**Dependence of the formation energy of Ga2Tl2Te3Se (Pma2) on the share of Te replaced by S**

At what share of Te replaced by S does the formation energy of Ga2Tl2Te3Se (Pma2) come to -0.536 eV/atom, within 0.010 eV/atom? To find out, calculations were run with PBEsol in GPAW 26.7.0. Calculations are available only at the settings 0, 33.3, 66.7, 83.3 and 100 %.

A first calculation at 33.3 % gives a value of -0.430 eV/atom.

The value is above the target, and one result alone does not indicate the direction to go. A second run at 83.3 % gives -0.538 eV/atom.

Since this value is within the tolerance of the target value, no further runs are needed.